**Searching among crystals of four elements for a given transverse speed of sound**

Which of 12 crystals of four elements has a transverse speed of sound of 1.71 km/s, to within 0.10 km/s? The transverse speed of sound is calculated with PBE in VASP, one candidate at a time. We begin with the volume per atom of each candidate, known from previous calculations and set out below.

```json
[
  {"candidate": "YSc2AlN4 (P4/mmm)", "volume per atom (Å³)": 11.9},
  {"candidate": "ZrSnPb2O6 (Cm)", "volume per atom (Å³)": 14.7},
  {"candidate": "Al5GaAs3P3 (Pmm2)", "volume per atom (Å³)": 22.2},
  {"candidate": "AlInSbAs (Pm)", "volume per atom (Å³)": 29.7},
  {"candidate": "MgCd3Te2S2 (P3m1)", "volume per atom (Å³)": 30.1},
  {"candidate": "Sc2TiSiO7 (Cm)", "volume per atom (Å³)": 12.6},
  {"candidate": "Ca2SiCO6 (R32)", "volume per atom (Å³)": 13.6},
  {"candidate": "InAuPdPt (Pmm2)", "volume per atom (Å³)": 17.2},
  {"candidate": "ScInCu2O4 (P2/m)", "volume per atom (Å³)": 13.7},
  {"candidate": "BaSrHf2O6 (Cmmm)", "volume per atom (Å³)": 14.5},
  {"candidate": "Cs2Rb2PI (R-3m)", "volume per atom (Å³)": 56.3},
  {"candidate": "La2SnPbO6 (R-3)", "volume per atom (Å³)": 16.6}
]
```

For crystals of four elements, earlier results indicate that the transverse speed of sound is mostly lower where the volume per atom is larger. We let this steer the search.

Take La2SnPbO6 first. Its calculated transverse speed of sound is 2.39 km/s.

To bring the value down, we move to Al5GaAs3P3, whose volume per atom of 22.2 Å³ is larger. Its result is 3.66 km/s.

With Al5GaAs3P3 the value has moved the wrong way, which shows that the volume per atom is not the only factor. We carry on with the search. To bring the value down, we move to AlInSbAs, whose volume per atom of 29.7 Å³ is larger. Its result is 2.34 km/s.

From a linear estimate, a volume per atom of about 33.3 Å³ should hit the target. Of the remaining crystals, MgCd3Te2S2 is closest at 30.1 Å³, and its result is 1.78 km/s.

This is the crystal we were looking for, so the search ends here.